Picking one of the crystals that contain sodium to match a linear thermal expansion coefficient at 300 K

Among 13 crystals that contain sodium, I searched for a linear thermal expansion coefficient at 300 K of 9.6 ×10⁻⁶/K within 1.0 ×10⁻⁶/K, running PBEsol in VASP for one candidate at a time. The shear modulus of each candidate is known from earlier calculations:

```json
[
  {"candidate": "Na2AgSn (F-43m)", "shear modulus (GPa)": 16.18},
  {"candidate": "NaCaP (P-62m)", "shear modulus (GPa)": 33.24},
  {"candidate": "Na2HF (P4/mmm)", "shear modulus (GPa)": 25.52},
  {"candidate": "NaPt2 (cubic Laves)", "shear modulus (GPa)": 77.04},
  {"candidate": "Na4IBr3 (Pm-3m)", "shear modulus (GPa)": 11.37},
  {"candidate": "Na3Sb (Fm-3m)", "shear modulus (GPa)": 11.60},
  {"candidate": "Na4SeS (P4/mmm)", "shear modulus (GPa)": 16.86},
  {"candidate": "Na8Se3S (Pm-3m)", "shear modulus (GPa)": 16.08},
  {"candidate": "Na4BrCl3 (Pm-3m)", "shear modulus (GPa)": 14.54},
  {"candidate": "Na2O (antifluorite)", "shear modulus (GPa)": 32.22},
  {"candidate": "NaYS2 (R-3m)", "shear modulus (GPa)": 31.82},
  {"candidate": "NaNbSe2 (P6_3/mmc)", "shear modulus (GPa)": 42.82},
  {"candidate": "NaSnAs (P6_3mc)", "shear modulus (GPa)": 17.54}
]
```

Earlier results for crystals that contain sodium show that those with a higher shear modulus mostly have a smaller linear thermal expansion coefficient at 300 K. That guides the choice here.

1. I started with Na4BrCl3. Result: 38.5 ×10⁻⁶/K.
2. Above target, so the next candidate has a higher shear modulus: NaPt2 at 77.04 GPa. It gives 9.5 ×10⁻⁶/K.

This crystal meets the target within the tolerance. Total: two runs.